At which strain along [001] under uniaxial stress does the volume per atom of ZrHfO4 (I4_1/a) come to 11.14 Å³, within 0.02 Å³? Calculations with PBEsol, carried out in VASP, are used to answer this. Only the settings -2.4, -1.2, 0, +1.2 and +2.4 % are available for the runs.

Starting at 0 %, the calculation gives 10.94 Å³. It is known that stretching a crystal usually gives it more volume. As the value so far is too low, the next setting lies on the side this indicates, and the run at +1.2 % gives 11.05 Å³. Drawing a straight line through the last two points puts the target near +2.2 %. The next run is therefore made at +2.4 %, the nearest available setting, and gives 11.15 Å³. This result is acceptable within the tolerance, which ends the search.